In this exercise we search among 9 films that contain sulfur for one whose ionisation energy is 5.765 eV within 0.050 eV. Each candidate is calculated in turn with PBEsol in GPAW 26.7.0. We start from what earlier calculations have already established, namely the band gap of each candidate, given in the table that follows.

| candidate | crystal structure | film | band gap (eV) |
|---|---|---|---|
| Li3PS4(100) | I-42m | 8.3 Å | 2.03 |
| MgZnHgS3(11-20) | P3m1 | 7.9 Å | 1.86 |
| Li2S(110) | antifluorite | 10.1 Å | 3.35 |
| Pb4TeSe2S(100) | I4/mmm | 9.2 Å | 0.38 |
| Zr2HfS6(11-20) | P-3m1 | 7.0 Å | 0.74 |
| Mn2SeS(11-20) | P3m1 | 4.0 Å | 0.20 |
| Pb2SeS(11-20) | P3m1 | 10.4 Å | 0.35 |
| Li2Ga2Se3S(010) | Cm | 9.8 Å | 1.03 |
| TiAg4S4(100) | I-42m | 8.8 Å | 0.52 |

To guide the choice, we use what earlier results for films that contain sulfur show, namely that a larger band gap usually comes with a higher ionisation energy.

1. Beginning with Zr2HfS6(11-20), we find 5.585 eV.
2. This is too low, so we turn to a crystal with a larger band gap: Li2Ga2Se3S(010), whose band gap is 1.03 eV. It gives 5.456 eV.
3. The result for Li2Ga2Se3S(010) moved away from the target, against the rule of thumb, so the band gap is not all that counts. We continue the search. We are below the target and therefore move to a larger band gap. For Li3PS4(100), at 2.03 eV, we find 5.745 eV.

With this result the search ends, since the crystal matches the target of 5.765 eV.